**Crystals that contain tungsten with a given transverse speed of sound**

Which of 8 crystals that contain tungsten has a transverse speed of sound of 4.37 km/s, within 0.09 km/s? The transverse speed of sound is calculated for one candidate at a time with PBE in the unnamed code.

The table lists the volume per atom of each candidate as obtained in earlier calculations.

| candidate | structure | volume per atom (Å³) |
|---|---|---|
| WSi3C4 | P3m1 | 11.131 |
| WMo3N4 | C2/m | 10.099 |
| NbVW2 | C2/m | 15.898 |
| HfWSiC | Pmmm | 14.518 |
| Nb2W3 | Fmmm | 16.785 |
| TaW6Mo | R-3m | 16.295 |
| CsLiWO4 | F-43m | 22.336 |
| WSi2 | I4/mmm | 13.672 |

For crystals that contain tungsten, earlier results indicate that the transverse speed of sound mostly falls as the volume per atom rises: a larger volume per atom usually means a lower transverse speed of sound. This informs the selection.

HfWSiC is taken first and gives 2.36 km/s. To raise the result, WMo3N4, with a smaller volume per atom of 10.099 Å³, is calculated next: 4.57 km/s. From the last two results, a linear estimate gives a volume per atom of about 10.499 Å³. The closest candidate left is WSi3C4 (11.131 Å³), which gives 4.98 km/s. Contrary to the rule of thumb, WSi3C4 departs further from the target, showing that volume per atom does not decide alone. To lower the result, WSi2, with a larger volume per atom of 13.672 Å³, is calculated next: 4.42 km/s. The search ends here, as this crystal fulfils the requirement.